Which of 15 crystals of four elements has a shear modulus of 28.48 GPa, within 5.00 GPa? To find out, the shear modulus is calculated with PET-OMAD-S in UPET 0.3.1 for one candidate at a time. The following table gives the volume per atom for each candidate. All values come from earlier calculations.

```
candidate	volume per atom (Å³)
Al2GaIn3N6 (P31m)	13.091
ZnHg3Te2S2 (Cm)	27.932
AlGa2In3Sb6 (P1)	31.502
Mg2AlAgTe4 (I-42m)	31.649
Sc10GaInN12 (C2/m)	11.132
Al2In4SbAs5 (Cm)	27.325
Na2InAgP2 (P-4m2)	21.017
TaMoSi2Ge2 (Cm)	14.592
CsSnI2Cl (P4/mmm)	41.382
Hf4Ta2CN5 (P-3m1)	11.163
AlGaCu2Te4 (I-4)	26.960
ZnBeTeSe (I-4m2)	22.219
YSc2AlN4 (Cm)	11.338
SrCuAuGe2 (I-4m2)	19.507
Li4Mg3ZnAs4 (P-43m)	18.799
```

To guide the choice, we rely on earlier results for crystals of four elements: in these, a larger volume per atom is mostly found together with a lower shear modulus. For AlGa2In3Sb6, the first candidate, the calculation yields 21.11 GPa. The result lies below the target, and we therefore turn to a crystal with a smaller volume per atom: ZnHg3Te2S2, whose volume per atom is 27.932 Å³. It gives 15.01 GPa. Contrary to the rule of thumb, ZnHg3Te2S2 takes us further from the target. The volume per atom evidently does not decide the matter alone, and we continue. To raise the value, the next candidate is AlGaCu2Te4, with a smaller volume per atom, namely 26.960 Å³. Its result is 21.85 GPa. This is too low, so the next candidate should have a smaller volume per atom. We take ZnBeTeSe, with a volume per atom of 22.219 Å³, and obtain 32.48 GPa. With this value inside the tolerance, the search is complete after four runs, and this crystal is the one sought.